Which of the crystals of four elements has the required minimum direct gap

We seek, among 9 crystals of four elements, a crystal whose minimum direct gap is 1.0 eV to within 0.1 eV. Each candidate is calculated in turn using LDA in VASP. For each candidate, the mean nearest-neighbour distance from earlier calculations is:

```
candidate   structure  mean nearest-neighbour distance (Å)
Al3GaAsP3         R3m                                 2.36
HfSn2Pb3O9       Cmmm                                 2.16
SnPbBi2O6          R3                                 2.17
AlGaInN3         P2_1                                 1.93
Ba2CaWO6         I4/m                                 2.11
SrCaPb2O6        Imm2                                 2.19
Ba2ScTaO6      P4/mmm                                 2.15
ScAlIn2O6       P-6m2                                 1.99
MgCd4SeS4       I-4m2                                 2.49
```

Among crystals of four elements, a larger mean nearest-neighbour distance mostly goes with a smaller minimum direct gap, according to earlier results. The search uses this rule. The first candidate is Al3GaAsP3. Its minimum direct gap comes out as 1.7 eV. The value exceeds the target, so the choice moves to a larger mean nearest-neighbour distance. MgCd4SeS4 (2.49 Å) gives 1.1 eV. This crystal is the one sought, and the search ends.